Searching films with (11-20) faces for a target surface energy

Which of 11 films with (11-20) faces reaches a surface energy of 1.3 J/m², to within 0.1 J/m²? Candidates are calculated in turn with r2SCAN in VASP. The following table collects the mean nearest-neighbour distance of each candidate from earlier calculations.

```
candidate         crystal structure   film  mean nearest-neighbour distance (Å)
ScAlN2(11-20)                   R3m  9.8 Å                                 1.91
Ga2In3As5(11-20)                R3m  4.2 Å                                 2.48
K4HgP2(11-20)                  R-3m  8.4 Å                                 2.84
Ag3Pd(11-20)                  P-6m2  7.0 Å                                 2.76
Ba2TlPCl2(11-20)              P-6m2  8.9 Å                                 3.02
MgCdSeS(11-20)                 P3m1  6.2 Å                                 2.47
WMoC2(11-20)                  P-6m2  7.2 Å                                 2.12
ZrBeB(11-20)                  P-6m2  5.1 Å                                 2.07
NiRu(11-20)                    R-3m  7.8 Å                                 2.47
B5SbAs4(11-20)                  R3m  6.9 Å                                 2.05
HfSiC2(11-20)                   R3m  9.8 Å                                 1.93
```

The choice is guided by earlier results for films with (11-20) faces: in these, a larger mean nearest-neighbour distance mostly comes with a lower surface energy.

The search opens with WMoC2(11-20), at 3.7 J/m².

With the result above the target, the search moves to a larger mean nearest-neighbour distance and takes K4HgP2(11-20) (2.84 Å), which gives 0.3 J/m².

From a linear estimate, the target should correspond to a mean nearest-neighbour distance of about 2.63 Å. Next is Ag3Pd(11-20), whose mean nearest-neighbour distance of 2.76 Å is nearest to that, giving 1.2 J/m².

This crystal is the one sought, which ends the search after three runs.